The question is at which share of S replaced by Te the longitudinal speed of sound of SrS (rock salt) reaches 4.25 km/s, within 0.08 km/s. We answer it with PBEsol calculations in VASP 6.6.1. Any run has to use one of 0, 25, 50, 75 and 100 %. Settings in between are not available.

The first run, at 0 %, gives 5.17 km/s. The first run used an end of the available range and gave a value above the target. Only settings on one side remain, so 50 % is run next. It gives 4.20 km/s. That is inside the tolerance. No further runs are needed. Exactly 4.25 km/s lies, by interpolation, at about 47.4 %.